**Tuning the mean nearest-neighbour distance of AlGa4Sb3AsP (Cm) through the strain along [001] under uniaxial stress**

The mean nearest-neighbour distance of AlGa4Sb3AsP (Cm) is to be brought to 2.5241 Å, within 0.0020 Å, by choosing the strain along [001] under uniaxial stress. Calculations use PBE in the unnamed code. Only the settings -3, -1.5, 0, +1.5 and +3 % are available for calculation.

The search starts at 0 %, which gives 2.5331 Å.

The last result was too high. The relevant physical fact is that stretching a crystal usually moves its atoms apart. Accordingly, -1.5 % was chosen next. This run gave 2.5245 Å. This is within the tolerance. The search is complete.